# On the maximum zone-centre phonon frequency without LO shift of crystals of three elements and the search for a target value

The aim is to find, among 15 crystals of three elements, a crystal whose maximum zone-centre phonon frequency without LO shift equals 132 cm⁻¹ to within 20 cm⁻¹. Candidates are evaluated successively by MACE-MPA-0 calculations with MACE.

Earlier calculations provide the mean nearest-neighbour distance for every candidate, as summarised in the following table.

| candidate | mean nearest-neighbour distance (Å) |
|---|---|
| InCu3O2 (P2) | 1.942 |
| NaAg4Br5 (C2/m) | 2.929 |
| Ta2AsP (P-6m2) | 2.551 |
| CdRh2Pb3 (Fmm2) | 2.876 |
| Ta3NbN4 (P3m1) | 1.962 |
| HfTi5N6 (P-6m2) | 2.132 |
| ZrMoSi4 (P2) | 2.580 |
| Co3Cu3Sb2 (P-4m2) | 2.665 |
| Co6RuW (P-6m2) | 2.506 |
| GaIn4Sb5 (Imm2) | 2.792 |
| NiPtRu2 (Cm) | 2.610 |
| HfWSi (I4mm) | 2.717 |
| AlCu2Mo (F-43m) | 2.592 |
| TiPt4Si3 (Pm) | 2.439 |
| Mn3CoB2 (Fmm2) | 2.118 |

The choice of the next candidate is informed by earlier results for crystals of three elements, in which the maximum zone-centre phonon frequency without LO shift tends to be lower where the mean nearest-neighbour distance is larger.

1. Calculation of the maximum zone-centre phonon frequency without LO shift of Ta3NbN4, the first candidate, gives 458 cm⁻¹.
2. This result is too high, so a crystal with a larger mean nearest-neighbour distance is chosen next: AlCu2Mo, with a mean nearest-neighbour distance of 2.592 Å. It gives 312 cm⁻¹.
3. The value lies above the target. The next candidate, NaAg4Br5, has a larger mean nearest-neighbour distance of 2.929 Å and gives 143 cm⁻¹.

The calculated value for NaAg4Br5, 143 cm⁻¹, fulfils the target of 132 cm⁻¹, ending the search after three runs.